Selecting from crystals that contain gallium by density

The question was which of 14 crystals that contain gallium came to a density of 4.733 g/cm³, within 0.050 g/cm³. Candidates were calculated one after the other with GFN1-xTB in tblite.

Listed below is the mean atomic mass of each candidate, known in advance.

```
candidate      structure  mean atomic mass (u)
Ga5SbAs3P             Cm                  72.6
Al2Ga3InAs6         P3m1                  69.0
Al4Ga4As5P3           Pm                  53.4
Al2Ga2As3P          Fmm2                  56.1
Al2Ga2AsP2N           Cm                  43.0
Al2Ga2As3P            Pm                  56.1
Al3GaSbAs3           R3m                  62.1
Al2Ga4As5P            P1                  61.5
Al4GaAs2P3            Cm                  42.0
AlGaIn2AsP3          R3m                  61.8
Al5Ga2InAs6P2         Pm                  56.3
Sc2Ga5InN8         P-42m                  41.6
Ga3InSbP3            R3m                  67.3
Ga2AsP             P-4m2                  61.3
```

For crystals that contain gallium, earlier results showed mean atomic mass and density rising together: where the mean atomic mass was higher, the density was mostly higher as well. The candidates were chosen accordingly.

Run 1 was on Al2Ga2As3P (Pm). The density came to 4.149 g/cm³.

Too low, so a crystal with a higher mean atomic mass was taken next: Ga3InSbP3 (mean atomic mass 67.3 u). It gave 4.578 g/cm³.

A straight line through the last two results put the target at a mean atomic mass of about 71.3 u. Of those left, Ga5SbAs3P came nearest (72.6 u) and gave 4.903 g/cm³.

The last two results, joined by a straight line, placed the target near a mean atomic mass of 69.8 u. The nearest candidate left, Al2Ga3InAs6 at 69.0 u, was run next and gave 4.883 g/cm³.

Stopped the search after four runs. The results and the search rule placed the mean atomic mass of the wanted crystal between 67.3 u and 69.0 u. No remaining candidate had a mean atomic mass in that range. The closest was Al2Ga3InAs6, with 4.883 g/cm³.